**Biaxial strain in the (100) plane required for a target static permittivity in Ba2HfTiO6 (Amm2)**

This entry documents a search for the biaxial strain in the (100) plane at which Ba2HfTiO6 (Amm2) attains a static permittivity of 48.42 (tolerance 5.00), using PBEsol in VASP. Results exist for the settings -2.4, -1.2, 0, +1.2 and +2.4 % only. Intermediate settings were not computed.

At 0 %, the initial calculation yields 37.65. This is below the target. Since one run does not show which direction to take, a second run is made at -1.2 %, giving 50.30. With this result the target of 48.42 is met within the tolerance, and the search ends.